The aim is to set the biaxial strain in the (001) plane so that In2CdO4 (spinel) reaches a minimum direct gap of 0.863 eV, to within 0.005 eV. Calculations with AM05 in SIESTA 5.4.2 are used for this. The structures were relaxed beforehand with PBE. Only a fixed set of settings is allowed: 0, +0.8, +1.6 and +2.4 %.

Run one, at 0 %, returns 0.937 eV. Starting at an extreme setting gave a value that was too high. Only one direction is now open. The next run uses +1.6 % and returns 0.866 eV. The target is met, so the search finishes.